### Searching crystals that contain aluminium for a target band gap

Here the aim was a band gap of 1.16 eV, within 0.08 eV, among 11 crystals that contain aluminium. Each candidate was calculated in turn at the RPBE level in SIESTA.

As a starting point, the following table gives the formation energy of each candidate from earlier calculations.

| candidate | formation energy (eV/atom) |
|---|---|
| Al6AsP5 (P31m) | -0.622 |
| ScAlGaN3 (Imm2) | -0.981 |
| AlGaO3 (R3m) | -2.217 |
| Al3SbAsP (P3m1) | -0.400 |
| LaAlAu3Ge (P2/m) | -0.538 |
| TiTaAl9Mo (Fmm2) | -0.350 |
| Mg2AlIn3S8 (R-3m) | -0.885 |
| Al2SbP (R-3m) | -0.132 |
| TaAl2 (P6/mmm) | -0.135 |
| Al5AgS8 (F-43m) | -0.999 |
| Al2PN (P-4m2) | -0.705 |

Among crystals that contain aluminium, a higher formation energy has mostly gone with a smaller band gap in earlier results. The search was guided by this relation.

Starting with Al2PN, we obtain a band gap of 0.00 eV.

With the value below the target, we turned to Al5AgS8, whose formation energy is lower at -0.999 eV/atom, giving 1.14 eV.

The search among crystals stopped here, with the sought crystal identified after two runs.